At which strain along [010] under uniaxial stress does the transverse strain of Ta2O5 (Cmmm) come to -0.6 %? We accept results within 0.1 %. The calculations use LDA in SIESTA 5.4.2. Only the following settings are possible for the runs: -2, -1, +1 and +2 %.

We start at -1 %. The result is 0.3 %.

It is known that a crystal that is stretched in one direction usually shrinks across it. The current value is too high, so the next setting was +2 %. This run gave -0.6 %. This is within the tolerance, and the search is finished.